Among 10 crystals of three elements, which one has an effective hole mass of 0.29 mₑ, within 0.03 mₑ? Calculations with PBE+D3 in SIESTA check one candidate at a time. The band gap of every candidate is known from earlier calculations. Here they are.

| candidate | structure | band gap (eV) |
|---|---|---|
| SiCO4 | C222_1 | 6.500 |
| AlAgTe2 | I-42d | 1.318 |
| KLi3Br4 | Pm-3m | 4.303 |
| LiMgP | half-Heusler | 1.617 |
| MgZnTe2 | P-4m2 | 1.706 |
| AlGa4P5 | I-4 | 1.682 |
| MgZnSe2 | R3m | 1.799 |
| Zn2TeSe | P3m1 | 0.557 |
| Al2SeS | P-6m2 | 1.333 |
| LiInTe2 | I-42d | 1.480 |

For crystals of three elements, those with a larger band gap mostly have a larger effective hole mass. This guides the choice.

The calculation for SiCO4 comes first. It gives an effective hole mass of 1.91 mₑ.

Too high. Next is AlAgTe2, whose band gap is smaller (1.318 eV). The result is 0.27 mₑ.

So this is the crystal we wanted. It meets 0.29 mₑ.